# Searching crystals that contain oxygen for a target band gap

The question is which of 13 crystals that contain oxygen comes within 0.2 eV of a band gap of 2.1 eV. Calculations with r2SCAN in VASP 6.6.1 check one candidate at a time. Earlier calculations supply the formation energies listed here for all candidates.

| candidate | formation energy (eV/atom) |
|---|---|
| Y4HfTi3O14 (R-3m) | -3.763 |
| KCa4AsO3 (P-6m2) | -2.122 |
| NaMgPO3 (Cmcm) | -1.772 |
| BaSrZr2O6 (P4/mmm) | -3.625 |
| CrTeO6 (P4/mmm) | -0.954 |
| HfTiSi2O8 (P3) | -3.214 |
| LaTiAlGeO6 (F-43m) | -2.931 |
| Li3Fe3NiO8 (R-3m) | -1.718 |
| TaNbH2O6 (R3) | -2.141 |
| LaAlO3 (P6_3/mmc) | -3.390 |
| Cs2AgAuO2 (Amm2) | -0.905 |
| Si2Sn2SO7 (Cm) | -1.962 |
| AlPO4 (Pnma) | -2.862 |

For crystals that contain oxygen, earlier results link a higher formation energy to a smaller band gap in most cases. The search uses this to pick candidates.

1. The candidate CrTeO6 goes first and gives 0.0 eV.
2. The value is too low. Next comes Si2Sn2SO7, with a lower formation energy of -1.962 eV/atom, and it gives 1.5 eV.
3. By a straight line through the last two results, the target lies near a formation energy of -2.365 eV/atom. Closest among those left is TaNbH2O6 with -2.141 eV/atom, and it gives 2.8 eV.
4. The linear estimate from the last two results is a formation energy of about -2.045 eV/atom. The nearest remaining candidate is KCa4AsO3, at -2.122 eV/atom, which gives 1.6 eV.

After four runs, no candidate remains in the expected range. Judging by the results and the rule behind the search, the wanted crystal should have a formation energy between -2.141 eV/atom and -2.122 eV/atom. No untried crystal lies there. The closest result comes from KCa4AsO3, with 1.6 eV.